At which biaxial strain in the (0001) plane does TbInCu (P-62m) reach a volume per atom of 20.188 Å³, within 0.007 Å³? We determine this by PBEsol calculations with the unnamed plane-wave code. Keep in mind that calculations are possible at -2.25, -1.5, -0.75 and 0 % and at no other settings.

At 0 %, the first calculation gives 20.433 Å³. Known from physics: stretching a crystal usually gives it more volume. With the current value too high, the search moves to −0.75 % and obtains 20.306 Å³. From a linear estimate through the two most recent runs, the target should lie at about −1.45 %. The next run is at −1.5 %, the nearest available setting, and gives 20.211 Å³. The direction was right, but the step was too short. The next run is at −2.25 %, further on. It gives 20.176 Å³. No available setting meets the tolerance. The target of 20.188 Å³ falls between the results for the neighbouring settings −2.25 % and −1.5 %, yet both miss it by too much. Closest is −2.25 %, which gave 20.176 Å³. Interpolating linearly between the two results, the target would be reached at about −1.99 %.